### Screening of crystals that contain tin for a target mean nearest-neighbour distance

We sought, among 14 crystals that contain tin, a crystal with a mean nearest-neighbour distance of 2.6050 Å, within 0.0300 Å. The mean nearest-neighbour distance was calculated for one candidate at a time with LDA in SIESTA 5.4.2. For all candidates, the mean atomic mass is available beforehand, as listed below.

\begin{tabular}{lrr}
\hline
candidate & structure & mean atomic mass (u) \\
\hline
Co5CuSn6 & P-3m1 & 89 \\
Sn3Te2Se & P-3m1 & 115 \\
Si6GeSn & R3m & 45 \\
PtSn2Se6 & P-3m1 & 101 \\
AlSnS2F & P4/mmm & 46 \\
SnSe2 & CdI2 type & 92 \\
ScGe4Sn3 & Pm-3m & 86 \\
Sn2TeSeS2 & Cm & 85 \\
NbSnSeS3 & P3m1 & 64 \\
Sn2TeS & P4/mmm & 99 \\
GeSnTe2 & Pmn2\_1 & 112 \\
Sn4Te3Se & C2/m & 117 \\
Si3GeSn2C4 & R3m & 44 \\
TiSnPbC & Pmm2 & 96 \\
\hline
\end{tabular}

Previous results for crystals that contain tin show a general tendency for the mean nearest-neighbour distance to be larger when the mean atomic mass is higher, and candidates were chosen with this in mind.

We began with Sn4Te3Se, obtaining a mean nearest-neighbour distance of 3.0471 Å. Since the result is too high, a candidate with a lower mean atomic mass was selected, namely Sn2TeSeS2 (85 u), which gives 2.6664 Å. As the result exceeds the target, we turned to NbSnSeS3, whose mean atomic mass is lower (64 u). The calculated value is 2.5389 Å. Although the rule guiding the search, combined with the results of three runs, indicates that the desired crystal should have a mean atomic mass of between 64 u and 85 u, none of the candidates still to be tried lies in that range, and the search therefore ends here. The value closest to the target of 2.6050 Å was 2.6664 Å, for Sn2TeSeS2.